The task is to find, among 12 crystals that contain silicon, one with an effective electron mass of 0.23 mₑ to within 0.02 mₑ. Candidates are calculated one by one with LDA in GPAW. The geometries were taken from an earlier relaxation with HSE06.

For each candidate, the band gap has already been calculated. The values are as follows.

| candidate | band gap (eV) |
|---|---|
| Li8SiSnO8 (Amm2) | 3.39 |
| CaAu2SiS4 (I222) | 1.51 |
| GaSiO3 (P-31m) | 3.79 |
| SiC (zinc blende) | 1.34 |
| Au2SiPbS4 (I222) | 1.54 |
| NbCoSi (half-Heusler) | 0.83 |
| SrAu2SiS4 (I222) | 1.21 |
| SiC2N4 (Pn-3m) | 4.22 |
| Cu2HgSiS4 (I-42m) | 0.43 |
| Nb2Co2SiGe (P-4m2) | 0.91 |
| Zn4SiGeO8 (I-4) | 2.28 |
| SiC (P6_3mc) | 2.18 |

Within crystals that contain silicon, earlier work shows that a larger effective electron mass is mostly found together with a larger band gap, and candidates are chosen accordingly.

The search begins with Zn4SiGeO8, which gives 0.29 mₑ.

The result exceeds the target. The next candidate is therefore SiC (P6_3mc), whose band gap is smaller at 2.18 eV, and it yields 0.36 mₑ.

Against expectation, the result for SiC (P6_3mc) is further off, and the band gap alone cannot be relied upon. With the result above the target, Au2SiPbS4 follows, having a band gap of 1.54 eV, which is smaller. Its result is 0.54 mₑ.

The value for Au2SiPbS4 departs from the target rather than approaching it, so the band gap is only a partial guide. With the result above the target, Cu2HgSiS4 follows, having a band gap of 0.43 eV, which is smaller. Its result is 0.12 mₑ.

A linear estimate from the last two results places the target near a band gap of 0.72 eV. The closest remaining candidate is NbCoSi, at 0.83 eV, which yields 0.20 mₑ.

From the last two results, a linear estimate suggests a band gap of about 0.98 eV. The remaining candidate nearest to this is Nb2Co2SiGe (0.91 eV), giving 0.22 mₑ.

That result is within the tolerance, and this crystal is therefore the one sought.